We want the mean nearest-neighbour distance of Na5BrCl4 (R-3m) to equal 2.8556 Å, within 0.0010 Å. The setting we vary is the biaxial strain in the (0001) plane. Each run is a PET-OMat-S calculation in UPET. Keep in mind that only a few settings are available. They are -2.25, -1.5, -0.75 and 0 %.

Our starting point is 0 %. There the calculation gives 2.8732 Å.

The current value is too high. Here the physics helps, since stretching a crystal usually moves its atoms apart. The next setting is therefore -1.5 %. It gives 2.8550 Å. This is within the tolerance. So the search stops here.